At which pressure does Ag2GePbO4 (P-3m1) reach a mean nearest-neighbour distance of 2.081 Å, within 0.002 Å? Runs with r2SCAN in the unnamed code answer this. The available settings are 0, 2, 4 and 6 GPa, and no others can be run.

Run 1: 0 GPa, result 2.113 Å.

As pressure usually brings the atoms closer together, a value that is too high calls for a step toward 4 GPa. That run gives 2.088 Å.

Drawing a line through the last two results gives about 5.1 GPa. At 6 GPa the result is 2.077 Å.

4 GPa and 6 GPa are adjacent settings whose results enclose 2.081 Å. Neither is within tolerance, so the search stops without a match. 6 GPa is nearer, at 2.077 Å. By linear interpolation the target would be reached at about 5.3 GPa.